**Mean nearest-neighbour distance of ZnCdSeS (Pmm2) as a function of biaxial strain in the (001) plane**

Exercise: at which biaxial strain in the (001) plane does the mean nearest-neighbour distance of ZnCdSeS (Pmm2) reach 2.425 Å, within 0.001 Å? We answer this with PBE+D4 calculations in CP2K. Consider only -3, -2, -1 and 0 %, since runs at any other setting are not possible here.

The run at 0 % returns 2.432 Å. The value so far is too high. Since stretching a crystal usually moves its atoms apart, the next setting is -2 %. It gives 2.420 Å. Drawing a straight line through the last two results puts the target near -1.2 %. The closest setting available is -1 %. It gives 2.426 Å. The tolerance is satisfied, and the search is complete.